The question is which of 11 crystals that contain cobalt has a density of states near the Fermi level of 0.200 states/eV per atom, within 0.030 states/eV per atom. I calculated candidates one at a time using TPSS in VASP 6.6.1. Structure relaxation was done earlier with PBE, and I kept those structures here.

The table below lists the mean atomic mass of each candidate, which was already known.

```
candidate           mean atomic mass (u)
FeCo2Pt2 (I4/mmm)                 112.77
FeCo2Pd2 (I4/mmm)                  77.31
In3CoAg2Sn2 (Pm)                  107.07
CoNi2Si6 (P-3m1)                   38.31
MnCoNi4Pt2 (Pmm2)                  92.35
Al3Co2Ag2 (Cm)                     59.22
AlGaCoRu (P4mm)                    64.18
Cd2Co3Ni3C2 (P4mm)                 60.17
CoPt2Si6 (P-3m1)                   68.62
Al5Co4Ni (P4/m)                    42.93
Fe2Co3Ni2Pd (Pmm2)                 64.04
```

In earlier results for crystals that contain cobalt, the density of states near the Fermi level is mostly higher when the mean atomic mass is higher. This trend guides the choice.

The search starts at Al3Co2Ag2, whose density of states near the Fermi level is 0.479 states/eV per atom.

That is too high, so next is a crystal with a lower mean atomic mass: CoNi2Si6, with 38.31 u. It gives 0.194 states/eV per atom.

This is the crystal I was looking for, so the search ends here.